**Finding the strain along [001] under uniaxial stress that gives CaAgO2 (Cmme) a chosen transverse strain**

The aim is to set the strain along [001] under uniaxial stress so that CaAgO2 (Cmme) reaches a transverse strain of -0.6 %, to within 0.1 %. Calculations with PBEsol in VASP are used for this. Calculations can be run at -2.4, -1.2, +1.2 and +2.4 %, and at no other setting.

We start at -1.2 %. The result is 0.3 %. So far the value is too high. Since a crystal that is stretched in one direction usually shrinks across it, the search moves to +2.4 %. The result is -0.6 %. The target is met, so the search finishes.